For GaCuS2 (P4/mmm), we search for the strain along [001] under uniaxial stress that gives a minimum optical phonon frequency of 63.20 cm⁻¹, within 1.00 cm⁻¹, using PBE+D3(BJ) as implemented in VASP. We compute this quantity only at -2.4, -1.6, -0.8 and 0 %.

At 0 %, the calculation yields 68.29 cm⁻¹. The search starts at one end of the range, where the value turns out too high. The remaining settings all lie on one side, and the run with -0.8 % returns 63.41 cm⁻¹. This result lies within the tolerance, and the search ends.